## Tuning the volume per atom of SiC (zinc blende) through the pressure

To find the pressure at which SiC (zinc blende) attains a volume per atom of 9.746 Å³, within 0.030 Å³, we performed a series of PBEsol calculations with Quantum ESPRESSO. Since runs are possible only at 0, 5, 10 and 15 GPa, the answer is restricted to these values.

The first calculation, at 0 GPa, gives 10.332 Å³.

It is known that pressure lowers the volume per atom. As the current result was too high, this pointed to 10 GPa as the next setting, and the run there gave 9.912 Å³.

A straight line through the last two results reaches the target at about 14.0 GPa. The nearest available setting is 15 GPa, which gives 9.729 Å³.

This is close enough to the target of 9.746 Å³ to fall within the tolerance, which ended the search.